The share of P replaced by As at which ZnSiP2 (I-42d) reaches a chosen Young's modulus

The task is to find the share of P replaced by As at which ZnSiP2 (I-42d) has a Young's modulus of 111 GPa, to within 1 GPa. The Young's modulus is calculated with PBEsol in GPAW 26.7.0. Runs are possible at 0, 25, 50, 75 and 100 % and at no other setting.

Starting at 75 %, we obtain 117 GPa.

The value lies above the target, but from one run we cannot tell which way to move. A run at 25 % gives 131 GPa.

A straight line through the last two runs reaches the target at about 96 %. The nearest available setting is 100 %, which gives 111 GPa.

This is within the tolerance of the target, so the search ends here.